Which of 13 crystals of space group Pmn2_1 has a transverse speed of sound of 1.815 km/s, within 0.200 km/s? We calculate the transverse speed of sound one candidate at a time with PET-OMAD-S in UPET 0.3.1. From earlier calculations, the volume per atom of every candidate is already known:

```
candidate  volume per atom (Å³)
NbWC                       12.9
TiPdSi2                    14.1
B2PN                        8.5
PtIrSi2                    14.4
Ge7Sn                      24.2
LaLu2ScS6                  22.2
Li3SbO4                    11.4
In2SbAs                    31.3
GaAgHg2S4                  23.1
InHO2                       9.9
Al2AsP                     21.6
Al2PN                      14.6
AlHO2                       7.0
```

Guiding the search is a trend seen earlier in crystals of space group Pmn2_1, whose members with a larger volume per atom mostly show a lower transverse speed of sound.

For InHO2, the first candidate, the result is 3.297 km/s. Too high. Moving to a larger volume per atom, we try Al2PN (14.6 Å³) and get 4.386 km/s. Contrary to the rule of thumb, Al2PN moved further from the target. Volume per atom alone does not decide the outcome, and we carry on. With the result too high, we turn to Ge7Sn, which has a larger volume per atom (24.2 Å³). Result: 2.504 km/s. The value lies above the target. Next is In2SbAs, whose volume per atom of 31.3 Å³ is larger, and it gives 1.934 km/s. This crystal is the one sought, so the search ends after four runs.